For CdCu2SnO4 (C2/m), the biaxial strain in the (001) plane giving a minimum direct gap of 0.571 eV within 0.010 eV is located with LDA+U calculations in SIESTA 5.4.2. Relaxation of the crystal structures had been carried out with r2SCAN in advance. Calculations can be carried out only at -1.5, -0.75, 0, +0.75 and +1.5 %.

At +1.5 %, a value of 0.509 eV is obtained.

With the end of the range already tried and found too low, the remaining settings all lay on one side. Of these, 0 % was chosen next. It gave 0.630 eV.

A straight line through the last two runs reaches the target at about +0.73 %. The nearest available setting is +0.75 %, which gives 0.570 eV.

This is within the tolerance, and the search ends.